To find the strain along [0001] under uniaxial stress at which Sc (hcp) attains a density of 3.226 g/cm³, within 0.006 g/cm³, we performed a series of PBEsol calculations with VASP. Since runs are possible only at -4.5, -3, -1.5 and 0 %, the answer is restricted to these values.

The first calculation, at 0 %, gives 3.158 g/cm³. It is known that stretching a crystal usually lowers its density. As the current result was too low, this pointed to -1.5 % as the next setting, and the run there gave 3.188 g/cm³.

The straight line defined by the last two results crosses the target at approximately -3.4 %, so the next run was made at -3 %, the nearest available setting. It yields 3.216 g/cm³. The direction of the last step was correct, but its size was insufficient. A run further along, at -4.5 %, gives 3.245 g/cm³. No available setting reached the target of 3.226 g/cm³ within the tolerance. Although it lies between the results for the adjacent settings -4.5 % and -3 %, both miss it, with -3 % coming closest at 3.216 g/cm³. A straight line between the two results would reach the target at about -3.5 %.

The following table reports each of these runs in turn, following the order in which they were performed.

| strain (%) | density (g/cm³) |
|---|---|
| 0 | 3.158 |
| -1.5 | 3.188 |
| -3 | 3.216 |
| -4.5 | 3.245 |